## Picking a crystal by mean nearest-neighbour distance among crystals of two elements

Which of 16 crystals of two elements has a mean nearest-neighbour distance of 2.1203 Å, within 0.0400 Å? The mean nearest-neighbour distance is calculated with PBE in Quantum ESPRESSO 7.5, one candidate at a time.

Known in advance is the mean atomic mass of each candidate, as listed here:

```
candidate             mean atomic mass (u)
Co6Pd (C2/m)                         65.72
InSn (P4/mmm)                       116.76
InAs (zinc blende)                   94.87
ZrAg (P4/nmm)                        99.55
V3Ga (Cmmm)                          55.64
TiNi3 (P6_3/mmc)                     55.99
HfSe2 (fluorite)                    112.14
NbTe4 (P4/mcc)                      120.66
TaC2 (P6/mmm)                        68.32
InPb (R-3m)                         161.01
Fe3Ni2 (I4/mmm)                      56.98
BaGe (Cmcm)                         104.98
MoN (P6_3mc)                         54.98
AgRe (Cmmm)                         147.04
In2Sn (antifluorite)                116.12
TaGa2 (P6/mmm)                      106.80
```

To pick the next candidate, we use a trend seen in earlier results for crystals of two elements: a higher mean atomic mass mostly comes with a larger mean nearest-neighbour distance. Starting with Co6Pd, the result is 2.4752 Å. With the value above the target, MoN is chosen for its lower mean atomic mass of 54.98 u. It yields 2.1463 Å. That is within the tolerance, so this crystal is the answer, found after two runs.